Searching crystals with the half-Heusler structure for a target mean nearest-neighbour distance

The task is to find which of 12 crystals with the half-Heusler structure has a mean nearest-neighbour distance of 2.7581 Å, within 0.0100 Å. We calculate the mean nearest-neighbour distance for one candidate at a time with LDA in ABINIT. Before starting, here is the mean atomic mass of every candidate, taken as known.

\begin{tabular}{lr}
\hline
candidate & mean atomic mass (u) \\
\hline
TiCoSb & 76.2 \\
YPtBi & 164.3 \\
ZrCoP & 60.4 \\
LiCdP & 50.1 \\
MgAgSb & 84.6 \\
LiAgS & 49.0 \\
LiInSn & 80.2 \\
YPdBi & 134.8 \\
MgPdBi & 113.2 \\
MgAgP & 54.4 \\
InIrBi & 172.0 \\
LiZnAs & 49.1 \\
\hline
\end{tabular}

Earlier results for crystals with the half-Heusler structure show that those with a higher mean atomic mass mostly have a larger mean nearest-neighbour distance. We use this to guide the choice. For MgAgP, the first crystal we try, the result is 2.5907 Å. We are below the target. The next crystal, MgPdBi, has a higher mean atomic mass (113.2 u) and gives 2.7591 Å. This is the one we were looking for, found after two runs.